Finding the shear strain between [001] and [010] that gives WMoO6 (Pc) the wanted minimum direct gap

Using HSE06@PBE in GPAW, I vary the shear strain between [001] and [010] until the minimum direct gap of WMoO6 (Pc) is 3.467 eV to within 0.008 eV. I used structures relaxed beforehand with r2SCAN. My runs have to be done at one of 0, +1.2, +2.4 and +3.6 %.

At 0 % the result is 3.492 eV. My starting point was already at the end of the range, and the result there was too high. That leaves only one direction to go, so the next run was +1.2 %, which gave 3.451 eV. I found no setting that works. Between the adjacent settings 0 % and +1.2 % the result passes through 3.467 eV, but neither run is within tolerance. The nearer one is +1.2 % at 3.451 eV. Drawing a straight line between the two results, I would expect the target at roughly +0.7 %.